This search asks at which biaxial strain in the (0001) plane WMoSeS3 (P3m1) reaches a minimum direct gap of 1.26 eV, within 0.01 eV. The unnamed code with PBE+D3(BJ) supplies the values. The available runs use -1.5, -1, -0.5 and 0 %, and nothing lies in between.

The first run, at 0 %, gives 1.13 eV. The search starts at the end of the available range, but the value there is too low. As a result, every remaining candidate lies on one side, and -0.5 % comes next. It yields 1.19 eV. The last two runs, joined by a straight line, point to about -1.08 %. At -1 %, the nearest available setting, we find 1.26 eV. That is close enough to the target of 1.26 eV, and the search ends here.